We search for the strain along [001] under uniaxial stress that brings the mean nearest-neighbour distance of SiO2 (I4_1/amd) to 1.7609 Å, allowing 0.0020 Å, using PBEsol in VASP. We can run the calculation at -2, -1, 0, +1 and +2 %, but not at any other setting.

A first run at −2 % yields 1.7480 Å. The value so far is too low. Since stretching a crystal usually moves its atoms apart, the next run moves to −1 %. It gives 1.7566 Å. The value moved toward the target without reaching it. At +1 %, further on, the result is 1.7749 Å. The target sits between the runs at −1 % and +1 %. At 0 %, between them, the value is 1.7656 Å. No setting meets the tolerance. The target of 1.7609 Å lies between the results for −1 % and 0 %, which are neighbouring settings, but neither is close enough. The nearer one is −1 %, with 1.7566 Å. A straight line between the two results reaches the target at about −0.5 %.